This page tracks a search through 10 crystals of space group I-4 for a minimum optical phonon frequency of 55.39 cm⁻¹ within 3.00 cm⁻¹, with each candidate calculated separately in UPET 0.3.1 at the PET-OMat-S+D3(BJ) level.

For guidance, the table below gives the known mean atomic mass of each candidate.

| candidate | mean atomic mass (u) |
|---|---|
| Mg5Te4Se | 71.1 |
| MgCdSn2P4 | 62.3 |
| AlGaCu2Te4 | 91.8 |
| TiSi5N8 | 21.5 |
| Cd5Te4Se | 115.1 |
| MgCdGe2P4 | 50.7 |
| ZnCu2GeSe4 | 72.6 |
| Ga5AsP4 | 54.7 |
| LiGeBS4 | 31.2 |
| MgCdPb2P4 | 84.4 |

To pick candidates, we rely on what earlier results for crystals of space group I-4 show: those with a higher mean atomic mass mostly have a lower minimum optical phonon frequency.

1. The search begins with MgCdPb2P4, at 45.49 cm⁻¹.
2. Below target. A candidate with a lower mean atomic mass is taken: ZnCu2GeSe4, mean atomic mass = 72.6 u, giving 53.77 cm⁻¹.

With this result the search is complete, as this crystal is the one we set out to find.